### Finding the biaxial strain in the (001) plane that gives GeO2 (P4_12_12) the wanted volume per atom

At which biaxial strain in the (001) plane does the volume per atom of GeO2 (P4_12_12) reach 14.534 Å³, within 0.050 Å³? I ran PBE+D3(BJ) calculations in GPAW to find out. The settings we could run are -1.2, 0, +1.2 and +2.4 %. Nothing in between was computed.

At 0 % the result is 14.647 Å³. Stretching a crystal usually gives it more volume. Given that the value is too high, −1.2 % is the sensible next setting, and it gives 14.409 Å³. This search ends without a match. The target, 14.534 Å³, falls between the results for the neighbouring settings −1.2 % and 0 %, and neither is close enough. 0 % comes nearest, with 14.647 Å³. A linear estimate puts the target at roughly −0.6 %.